Calculations with PBEsol in the unnamed plane-wave code are used to identify which of 15 crystals of space group R3m that contain antimony reaches an elastic constant C13 of 25.81 GPa, within 0.60 GPa. The candidates are treated one at a time.

Previous calculations have established the mean nearest-neighbour distance of all the candidates, which are summarised in the table below.

<table>
<tr><th>candidate</th><th>mean nearest-neighbour distance (Å)</th></tr>
<tr><td>In5SbAs3P</td><td>2.63</td></tr>
<tr><td>In5Sb4As</td><td>2.76</td></tr>
<tr><td>GaCdSbSe</td><td>2.56</td></tr>
<tr><td>InCdSbS</td><td>2.61</td></tr>
<tr><td>Ga7Sb2As2P3</td><td>2.43</td></tr>
<tr><td>Al4SbAsP2</td><td>2.42</td></tr>
<tr><td>In7Sb3As4</td><td>2.68</td></tr>
<tr><td>GaIn3Sb2P2</td><td>2.57</td></tr>
<tr><td>ScAlSb2O6</td><td>1.96</td></tr>
<tr><td>Al2SbP</td><td>2.45</td></tr>
<tr><td>B5SbAsP3</td><td>1.99</td></tr>
<tr><td>In2SbP</td><td>2.62</td></tr>
<tr><td>InBSbN</td><td>1.89</td></tr>
<tr><td>Ga5SbAsP3</td><td>2.40</td></tr>
<tr><td>Ga3In2Sb5</td><td>2.68</td></tr>
</table>

The choice of candidates is guided by a trend seen in earlier results for crystals of space group R3m that contain antimony, in which a larger mean nearest-neighbour distance is mostly accompanied by a lower elastic constant C13.

The first candidate is Al2SbP, whose elastic constant C13 comes out as 35.61 GPa.

With the value above the target, In5Sb4As is chosen for its larger mean nearest-neighbour distance of 2.76 Å. Its result is 26.29 GPa.

This crystal fulfils the requirement, and no further candidates need to be examined.